Which biaxial strain in the (0001) plane brings the in-plane stress of CaCd2P2 (P-3m1) to −2.721 GPa, give or take 0.400 GPa? The answer comes from LDA calculations in Quantum ESPRESSO 7.5. Results are available for -2, -1, +1 and +2 %, and nowhere in between.

First, at −2 %: −3.468 GPa.

The value so far is too low. Since more stretching needs more tensile stress, the next run uses +1 %, which gives 1.531 GPa.

The runs at −2 % and +1 % enclose the target. At −1 %, between them, the result is −1.671 GPa.

Neither −2 % nor −1 % gives a result within the tolerance, even though these neighbouring settings enclose the target of −2.721 GPa. The better of the two is −2 %, at −3.468 GPa. A linear estimate between them puts the target at about −1.6 %.

All runs from the description above are collected here in the order of execution.

```
strain (%)  in-plane stress (GPa)
−2                         −3.468
1                           1.531
−1                         −1.671
```